Bi (R-3m): share of Bi replaced by Sb required for a given volume per atom

The share of Bi replaced by Sb is sought at which Bi (R-3m) has a volume per atom of 35.068 Å³ (tolerance 0.400 Å³). Runs are done with r2SCAN in VASP. Only 0, 12.5, 50, 87.5 and 100 % are available as settings for the runs.

Run 1 at 100 %: 31.645 Å³. With 50 %, the next run gives 34.312 Å³. This follows from the first run, which used the outermost setting and returned a value that was too low, so only one side of the range was left to search. The value moved toward the target without reaching it. A run further on, at 12.5 %, yields 36.290 Å³. No available setting meets the target. Settings 12.5 % and 50 % are adjacent and bracket 35.068 Å³, yet both miss it by more than the tolerance. Closest result: 50 %, with 34.312 Å³. A straight line between the two results crosses the target near 36 %.